What biaxial strain in the (010) plane gives TiO2 (Pbcn) the density we are after

You wanted to know what biaxial strain in the (010) plane brings the density of TiO2 (Pbcn) to 4.20 g/cm³, give or take 0.01 g/cm³. I ran vdW-DF-cx calculations in SIESTA to find out. I should mention that I'm limited to -3, -1.5, 0, +1.5 and +3 %, and runs at any other setting aren't possible.

I started at 0 %, which gave 4.33 g/cm³. So far the value had come out too high. As stretching a crystal usually lowers its density, the sensible next step was +3 %, and that run gave 4.20 g/cm³. That falls within the tolerance, so no further runs were needed.